The question is at which strain along [0001] under uniaxial stress the band gap of Y2InN3 (P-3m1) reaches 0.66 eV, within 0.01 eV. I approached it with PBE calculations in Quantum ESPRESSO 7.5. No settings other than -2, -1, 0, +1 and +2 % can be used for the runs.

At 0 %, the calculation gives 0.71 eV. The value is above the target. Since one point does not indicate the direction, I tried -2 % next, which gave 0.78 eV. Drawing a straight line through the two most recent points puts the target near +1.4 %, so the next run is at +1 %, the closest setting available, and it yields 0.67 eV. That is close enough to the target of 0.66 eV, and the search concludes after three runs.

For reference, the table below lists all runs described above, in the order in which they were made.

```
strain (%)  band gap (eV)
0                    0.71
-2                   0.78
1                    0.67
```